Calculations with WC in SIESTA 5.4.2, made for one candidate at a time, are used to identify which of 12 crystals of three elements has an effective hole mass of 1.850 mₑ, within 0.080 mₑ. The crystal structures were relaxed beforehand with r2SCAN.

The following table lists the band gap of each candidate, known from earlier calculations.

```
candidate  structure  band gap (eV)
Ge3Sn9O16       C222           1.31
HfPbO3          Amm2           2.56
SiPbO3          Amm2           1.31
Zn5Te3Se2         Cm           1.11
Cd6TeS5           C2           0.84
Ga3AlN4           Cm           2.47
Na2GeO3       Cmc2_1           3.13
Zn4TeSe3        P3m1           0.58
HfWO5             Pm           1.47
TiZnO3           R-3           3.09
B3As2P          Imm2           1.15
TlAg3Se2        C2/m           0.37
```

Earlier results for crystals of three elements show that those with a larger band gap mostly have a larger effective hole mass, and this guides the choice.

1. First in line is Ga3AlN4. Its calculated effective hole mass is 0.481 mₑ.
2. Because the last result is too low, Na2GeO3 is chosen next for its larger band gap, 3.13 eV. It yields 3.266 mₑ.
3. From a straight line through the two latest points, a band gap of about 2.79 eV is expected to meet the target. Next comes HfPbO3, whose band gap of 2.56 eV is the closest available, with a result of 0.569 mₑ.
4. Joining the last two results by a straight line gives a band gap of roughly 2.83 eV for the target. With a band gap of 3.09 eV, TiZnO3 is the closest of those left, and its result is 1.406 mₑ.

The search ended without a match. Based on the results gathered and the rule that guided the search, the wanted crystal was expected to have a band gap between 3.09 eV and 3.13 eV, yet none of the untried candidates fell within that range. The closest result was that of TiZnO3, at 1.406 mₑ.